### Finding the biaxial strain in the (0001) plane that gives Ga3InSb2As2 (P3m1) a chosen mean nearest-neighbour distance

For Ga3InSb2As2 (P3m1), what biaxial strain in the (0001) plane gives a mean nearest-neighbour distance of 2.587 Å within 0.002 Å? Calculations with AM05, done in SIESTA, will tell us. The available settings are 0, +0.8, +1.6 and +2.4 %. Any answer therefore has to be one of these values.

To start, we try 0 %, which gives 2.575 Å. The result so far is too low. Since stretching a crystal usually moves its atoms apart, the next setting should lie on the side that corrects this, so we ran +0.8 %, which gave 2.584 Å.

That was a step the right way, yet too small. The next run is further on, at +1.6 %, and it yields 2.593 Å. We were not able to reach the target within the tolerance. It lies between the results for +0.8 % and +1.6 %, two neighbouring settings, and no setting exists between them. The best we can report is +0.8 %, with 2.584 Å. A linear estimate places the target of 2.587 Å at about +1.07 %.